Selecting a crystal from crystals that contain calcium by its density

Which of 8 crystals that contain calcium has a density of 3.751 g/cm³, within 0.080 g/cm³? We calculate the density one candidate at a time with revPBE in VASP.

The mean atomic mass is already known for every candidate and is listed in the table below.

```
candidate,structure,mean atomic mass (u)
CaBeBC,P3m1,18.0
Ca3AsP,Pm-3m,45.2
CaO,rock salt,28.0
CaNi2,cubic Laves,52.5
CaCl2,rutile,37.0
CaSi2Sb2,P-3m1,68.0
CaCuBr,P4/nmm,61.2
CsCaF3,cubic perovskite,46.0
```

Among crystals that contain calcium, a higher mean atomic mass has mostly gone with a higher density in earlier results, which helped direct the search. The first calculation, for Ca3AsP, yields 2.410 g/cm³. This is too low, so a crystal with a higher mean atomic mass comes next: CaCuBr, whose mean atomic mass is 61.2 u. It gives 3.686 g/cm³. Since this result lies within the tolerance, the crystal is the one sought, and no further candidates were needed.